Using MACE-MPA-0 in MACE 0.3.16, I compute the elastic constant C13 of one candidate after another among 13 crystals of space group R3m that contain nitrogen until one is at 80.30 GPa to within 6.00 GPa.

I collected the formation energy of the candidates from earlier calculations:

```
candidate   formation energy (eV/atom)
Ti3Nb2C2N3                     -1.1729
HfTi2Ta2N5                     -1.4569
MgSiN2                         -0.8811
Ga7SbAs3N3                     -0.0753
HfWCN                          -0.7907
Al3GaInN5                      -0.9094
HfTi4Al2N7                     -1.5593
Zr4HfCN4                       -1.6167
Ti4VCN4                        -1.4889
Ga3In2N5                       -0.2250
ZrMoSiN                        -0.5617
CaPCN                          -0.4587
Al5P4N                         -0.6216
```

For crystals of space group R3m that contain nitrogen, earlier results suggest that when the formation energy is higher, the elastic constant C13 is mostly lower. That guides my next pick.

I started with Ti4VCN4 and got 163.74 GPa.

Too high. I moved to Al3GaInN5, whose formation energy is higher (-0.9094 eV/atom), and got 81.43 GPa.

This is within tolerance, so the search ends here after two runs.